The aim is to find which of 10 crystals of space group Cmcm has a volume per atom of 35.734 Å³, to within 0.900 Å³. The volume per atom is calculated for one candidate at a time with PET-MAD-S 1.6 in UPET. Each candidate's mean atomic mass is available beforehand and is given in the table.

| candidate | mean atomic mass (u) |
|---|---|
| Na9Sn4 | 52 |
| InBr | 97 |
| NaBCl4 | 29 |
| TaInO4 | 60 |
| Hf3N2O3 | 76 |
| InCl | 75 |
| Al6Cu2Ru | 43 |
| LiAgPdH2 | 45 |
| CsCuCl2 | 67 |
| InI | 121 |

For crystals of space group Cmcm, previous results suggest that the volume per atom is mostly larger when the mean atomic mass is higher, and the candidates are chosen with this in mind.

Starting with Al6Cu2Ru, the result is 16.231 Å³. As the result is too low, the search moves to a higher mean atomic mass, choosing InBr (97 u). This gives 32.452 Å³. Too low, so InI is chosen next for its higher mean atomic mass of 121 u. Its result is 37.172 Å³. Search closed after three runs. On the evidence gathered, the wanted mean atomic mass should lie between 97 u and 121 u. None of the candidates not yet calculated falls in that window. Of those calculated, InI came nearest, at 37.172 Å³.